# Finding the thickness of a film with (110) faces that gives YRh (CsCl type) a target work function

The task is to find the thickness of a film with (110) faces at which YRh (CsCl type) has a work function of 3.559 eV, to within 0.010 eV. The calculations use rev-vdW-DF2 in CP2K. The crystal structures were relaxed beforehand with a different method, PBEsol. Only 4.8, 9.6, 14.4 and 19.1 Å can be chosen as settings for a run.

The first run, at 14.4 Å, gives 3.828 eV. We are above the target and need a second point to find the direction. At 9.6 Å the result is 3.819 eV. We moved in the right direction, just not far enough. The next run, at 4.8 Å, gives 3.560 eV. This matches the target of 3.559 eV within the tolerance, so the search stops after three runs.